**Identifying a crystal with a specified entropy at 298 K among crystals that contain indium**

Calculations with PBEsol in VASP 6.6.1 were used to find which of 13 crystals that contain indium has an entropy at 298 K of 30.76 J/(K·mol of atoms), within 0.80 J/(K·mol of atoms). We calculated one candidate at a time.

The table below gives the known mean atomic mass for each candidate.

<table>
<tr><th>candidate</th><th>mean atomic mass (u)</th></tr>
<tr><td>AlInP2 (P-4m2)</td><td>50.94</td></tr>
<tr><td>In2CdS4 (I-4)</td><td>67.18</td></tr>
<tr><td>AlIn3As4 (I-42m)</td><td>83.89</td></tr>
<tr><td>Al2InAs3 (P3m1)</td><td>65.59</td></tr>
<tr><td>AlGa2InAs4 (P-42m)</td><td>72.62</td></tr>
<tr><td>In4BiP3 (P-43m)</td><td>95.15</td></tr>
<tr><td>GaIn2P3 (P3m1)</td><td>65.38</td></tr>
<tr><td>Li2InAu (F-43m)</td><td>81.42</td></tr>
<tr><td>KInTe2 (I4/mcm)</td><td>102.28</td></tr>
<tr><td>Sc3InN4 (I4/mmm)</td><td>38.21</td></tr>
<tr><td>Al2InAsP2 (I-4m2)</td><td>50.94</td></tr>
<tr><td>Y3In2Ag (P-3m1)</td><td>100.70</td></tr>
<tr><td>InAu2 (I4/mmm)</td><td>169.59</td></tr>
</table>

The search is guided by a trend seen in earlier results for crystals that contain indium. In these, a higher mean atomic mass is mostly accompanied by a higher entropy at 298 K. For the first candidate, Li2InAu, the entropy at 298 K came out as 34.38 J/(K·mol of atoms). The value was too high. The next candidate, In2CdS4, has a lower mean atomic mass of 67.18 u, and it gave 34.36 J/(K·mol of atoms). To lower the result, the next candidate needed a lower mean atomic mass. AlInP2, with 50.94 u, gave 26.69 J/(K·mol of atoms). From the last two results, a linear estimate puts the target at a mean atomic mass of roughly 59.56 u. Among those left, GaIn2P3 is nearest with 65.38 u. It yielded 30.64 J/(K·mol of atoms). It is therefore the crystal that was looked for. The search required four runs.